# Finding the strain along [100] under uniaxial stress that gives Sc7AlN8 (C2/m) a target volume per atom

You vary the strain along [100] under uniaxial stress for Sc7AlN8 (C2/m) until its volume per atom comes to 10.982 Å³ within 0.010 Å³. The calculations run in SevenNet 0.13.0 with SevenNet-0. For this task, you pick your runs from -2.4, -1.2, 0, +1.2 and +2.4 % and from nothing else.

Run one uses 0 % and returns 11.091 Å³. The current value is too high. From physics we know that stretching a crystal usually gives it more volume, so -2.4 % is the sensible next choice. It yields 10.981 Å³.

That meets the target within the tolerance. The search ends here, after two runs. Exactly 10.982 Å³ corresponds to about -2.38 %, interpolated between the runs.